To find which of 12 crystals of space group P-4m2 that contain phosphorus had a lattice parameter a of 4.340 Å (tolerance 0.030 Å), I calculated the lattice parameter a candidate by candidate using CP2K with LDA. For every candidate the mean atomic mass was already available, as listed below.

```
candidate  mean atomic mass (u)
In6AsP5                      77
Al3BP2N2                     23
AlBP2                        25
Al6AsP5                      33
Al2GaInP4                    45
InBP2                        47
GaInAsP                      73
Ga2PN                        46
Ga6AsP5                      54
Ga3InP4                      56
In2SbP                       96
ZnSnP2                       62
```

Earlier results for crystals of space group P-4m2 that contain phosphorus showed that those with a higher mean atomic mass mostly had a larger lattice parameter a, so I used that to guide the choice. The search began with InBP2, for which I got 3.553 Å. Too low, so I moved to a higher mean atomic mass and tried In2SbP, whose mean atomic mass is 96 u. The result was 4.347 Å. That matched the target of 4.340 Å within the tolerance, which made this crystal the answer.